The task is to determine the pressure that brings the density of Nb5CN4 (R-3m) to 8.487 g/cm³ ± 0.010 g/cm³, by calculations with PBEsol in VASP. Results can be obtained at 0, 3, 6 and 9 GPa, but not at intermediate settings.

The first run, at 0 GPa, gives 8.334 g/cm³. The current result is too low, and pressure raises the density. This points to 3 GPa as the next setting. The run there gives 8.410 g/cm³.

A straight line through the last two runs reaches the target at about 6.0 GPa. The nearest available setting is 6 GPa, which gives 8.484 g/cm³. With the target at 8.487 g/cm³, the result falls within the tolerance. The search therefore stops.